Which of 14 crystals that contain magnesium reaches a transverse speed of sound of 1.2 km/s, within 0.1 km/s? To answer this, the transverse speed of sound is computed with PBEsol in Quantum ESPRESSO 7.5 for one candidate at a time.

Each candidate's mean nearest-neighbour distance has been calculated before, and the table below summarizes these results.

| candidate | structure | mean nearest-neighbour distance (Å) |
|---|---|---|
| Mg2RuH6 | Fm-3m | 1.8194 |
| MgSiN2 | I-42d | 1.8401 |
| MgSe | zinc blende | 2.5705 |
| Sr3MgO4 | Pm-3m | 2.4889 |
| MgZn3Se4 | Pm-3m | 2.6560 |
| Mg6SbAs3 | Cm | 2.6770 |
| MgZnGa4O8 | F-43m | 1.9775 |
| K2MgZnF6 | Fm-3m | 2.1616 |
| Mg3ZnSe4 | P-43m | 2.5003 |
| MgHg | CsCl type | 2.9762 |
| MgZnO2 | Cm | 1.9667 |
| MgSiAs2 | Pna2_1 | 2.4122 |
| Mg4SiGe | P4/mmm | 2.7430 |
| Mg2TeS | P-4m2 | 2.5570 |

Among crystals that contain magnesium, earlier results show that those with a larger mean nearest-neighbour distance mostly have a lower transverse speed of sound. This guides the choice of the next candidate.

1. For MgSiAs2, the first crystal calculated, the transverse speed of sound is 2.7 km/s.
2. Since the result lies above the target, a crystal with a larger mean nearest-neighbour distance is taken next: Mg4SiGe, at 2.7430 Å, which gives 4.1 km/s.
3. For Mg4SiGe the value moved away from the target, which the rule of thumb did not predict. The mean nearest-neighbour distance therefore does not decide the outcome alone, and the search continues. With the last result too high, MgHg is chosen next for its larger mean nearest-neighbour distance of 2.9762 Å. Its calculation gives 1.2 km/s.

Since the result lies within the tolerance around the target of 1.2 km/s, this crystal is the one sought, and the search is complete.